### Matching a target band gap within a set of crystals of space group P-4m2

Sequential GLLB-SC calculations in GPAW are used to identify, among 9 crystals of space group P-4m2, a crystal with a band gap of 3.7 eV within 0.1 eV. The calculations used structures relaxed at the PBE level.

The following table lists the known mean atomic mass of each candidate.

| candidate | mean atomic mass (u) |
|---|---|
| Cd2TeSe | 107.85 |
| Cd2SeS | 83.96 |
| Si3Ge4Sn | 61.69 |
| ZrHfS4 | 66.33 |
| Hf3TiO8 | 59.28 |
| ZrHfSe4 | 97.60 |
| GaInP2 | 61.62 |
| Al2Ga4Sb3P3 | 65.92 |
| ZrHfO4 | 55.62 |

Candidates are ordered using a trend found earlier for crystals of space group P-4m2, in which a higher mean atomic mass mostly goes with a smaller band gap. Initial candidate: GaInP2, with 1.6 eV. The result is too low. Next is a crystal with a lower mean atomic mass: ZrHfO4, with 55.62 u. It gives 7.4 eV. Assuming a straight line through the last two results, the target lies at a mean atomic mass of about 59.45 u. Hf3TiO8 (59.28 u) is closest and yields 4.2 eV. The search ends without a match. Based on the results so far and the rule guiding the search, the sought crystal should have a mean atomic mass between 59.28 u and 61.62 u, but none of the untried candidates falls in this range. The closest result is that of Hf3TiO8, with 4.2 eV.